# Fermi velocity of AlRu (CsCl type) as a function of biaxial strain in the (001) plane

We look for the biaxial strain in the (001) plane that gives AlRu (CsCl type) a Fermi velocity of 5.654 ×10⁵ m/s, to within 0.010 ×10⁵ m/s. Each run is a PBEsol calculation in VASP. The choice of settings is fixed. Calculations can be done at -2, -1, 0, +1 and +2 %, and at no other values.

First try: 0 %. This gives 5.598 ×10⁵ m/s. Too low, then. With one run, the direction is not yet clear. We try +1 % next and get 5.530 ×10⁵ m/s.

Draw a straight line through the last two results. It hits the target at about −0.8 %. We run the nearest setting, −1 %, and get 5.654 ×10⁵ m/s. The result matches 5.654 ×10⁵ m/s within the tolerance. We stop here.